A target density of 8.970 g/cm³, with a tolerance of 0.020 g/cm³, is set for LaLuTa2O8 (C2). The required biaxial strain in the (100) plane is located by calculations with MACE-MPA-0 in MACE. The available settings are limited to -3.6, -2.4, -1.2 and 0 %.

A value of 8.560 g/cm³ results from the initial run at 0 %.

Because stretching a crystal usually lowers its density, and the value so far is too low, the search was moved to -1.2 %. A value of 8.689 g/cm³ was found.

From a straight line through the two most recent results, the target is expected near -3.8 %. At -3.6 %, the closest available setting, 8.961 g/cm³ is obtained.

The result is close enough to 8.970 g/cm³, so the search is ended. In total, three runs were made.